A crystal with a specified minimum direct gap from among crystals that contain oxygen

To find a crystal among 12 crystals that contain oxygen with a minimum direct gap of 2.969 eV (within 0.200 eV), candidates were calculated one after another at the PBE level using CP2K. All calculations were carried out on structures that had been relaxed beforehand using r2SCAN.

For every candidate, the mean atomic mass was available beforehand and is given below.

| candidate | structure | mean atomic mass (u) |
|---|---|---|
| ZrSiO4 | P321 | 30.6 |
| BaZr2SnO6 | Cmcm | 53.4 |
| Cu3AgO2 | Cmce | 55.1 |
| YAlO3 | P6_3/mmc | 32.8 |
| ZrGe2O6 | C222 | 36.9 |
| Sr2TiPbO6 | Fm-3m | 52.6 |
| Zr3N2O3 | Cmc2_1 | 43.7 |
| Ta2O5 | Pmm2 | 63.1 |
| Hf3SnO8 | Pm-3m | 65.2 |
| Ti2GeO6 | C222 | 29.4 |
| MgZnGe2O6 | Cm | 33.1 |
| Y2SiSnO7 | Cm | 39.7 |

Among crystals that contain oxygen, a higher mean atomic mass has mostly gone with a smaller minimum direct gap in earlier results, and the choice of candidates is guided by this. We began with Sr2TiPbO6, whose minimum direct gap comes out as 1.977 eV. Being too low, this led us to a candidate with a lower mean atomic mass, namely Zr3N2O3 (43.7 u), for which the calculation gives 2.888 eV. The search therefore ends with this crystal, which is the one that was sought.